## Which of the crystals of space group P3m1 has the wanted density

Which of 14 crystals of space group P3m1 has a density of 6.5 g/cm³, within 0.2 g/cm³? The density is calculated for one candidate at a time, with LDA in VASP 6.6.1.

The candidates and their known mean atomic masses are listed below.

| candidate | mean atomic mass (u) |
|---|---|
| Ti2VCu3 | 56 |
| ScAlGaN3 | 31 |
| ZrHfTiN3 | 60 |
| PtTeSe | 134 |
| Zn2SbBr | 83 |
| ScAuSeS | 88 |
| MnPbAsP | 92 |
| Nb4Mo2C3N3 | 53 |
| Si2GeSnC2 | 45 |
| AlBN2 | 16 |
| SiGe | 50 |
| AuSbTe2 | 143 |
| Al2InSb3 | 89 |
| Al6SbAs3N2 | 45 |

For crystals of space group P3m1, earlier results link the mean atomic mass and the density. A higher mean atomic mass mostly means a higher density. The choice of candidates follows this rule.

1. We start with SiGe, which gives 4.0 g/cm³.
2. Too low. A crystal with a higher mean atomic mass is next. MnPbAsP has 92 u and gives 7.8 g/cm³.
3. The last two results, on a straight line, put the target near 78 u in mean atomic mass. The nearest remaining candidate, Zn2SbBr (83 u), gives 5.1 g/cm³.
4. Joining the last two results by a straight line points to a mean atomic mass near 88 u. ScAuSeS is nearest among those left, with 88 u, and gives 6.5 g/cm³.

This crystal is the one we looked for. The search ends here.